The aim here is to find the share of S replaced by Te that gives ZrSO (P2_13) a lattice parameter a of 5.94 Å, within 0.01 Å. All runs use MACE-MPA-0, in MACE. Runs are available only at 0, 25, 50, 75 and 100 %.

The first run, at 25 %, gives 5.80 Å.

This lies below the target. To find the direction, a second run is made at 0 %. The result is 5.73 Å.

By a linear estimate from the last two runs, the target lies at about 75 %. The next run is at 75 %, the closest setting. It gives 5.93 Å.

That is within the tolerance, so no further run is needed.